# Selection of a crystal from crystals that contain palladium by its net spin moment per atom

This search covers 9 crystals that contain palladium. It looks for a net spin moment per atom of 0.527 μB, within 0.020 μB. Each run is a PBEsol calculation in Quantum ESPRESSO for a single candidate. Before these calculations, all structures were relaxed with PBE. For each candidate, the density of states near the Fermi level was calculated earlier. The table below collects these values.

| candidate | DOS within 0.2 eV of the Fermi level (states/eV per atom) |
|---|---|
| NiPd (P3m1) | 1.71 |
| Co2PdPt (Cmmm) | 1.23 |
| CoPdPt (I4mm) | 0.96 |
| MnFe3Pd2Pt2 (P4mm) | 0.69 |
| Co2NiPd (Pmm2) | 1.04 |
| CoNiPd (I4mm) | 1.10 |
| FePd3 (Cu3Au type) | 0.82 |
| Co7Pd3 (P3m1) | 0.92 |
| MnPd2Ru (Pmmm) | 1.12 |

Earlier results cover crystals that contain palladium. Within this group, the net spin moment per atom is mostly smaller when the density of states near the Fermi level is higher. This trend guides the next choice.

The first calculation is for MnPd2Ru. The result is 0.895 μB. The value lies above the target. So the next candidate should have a higher density of states near the Fermi level. Co2PdPt is chosen, at 1.23 states/eV per atom. Its result is 1.163 μB. Co2PdPt did not bring the result closer. The density of states near the Fermi level is only a rough guide. Since the value is too high, NiPd follows. Its density of states near the Fermi level of 1.71 states/eV per atom is higher. The calculation gives 0.527 μB. The condition is fulfilled by this crystal. No further candidates are examined.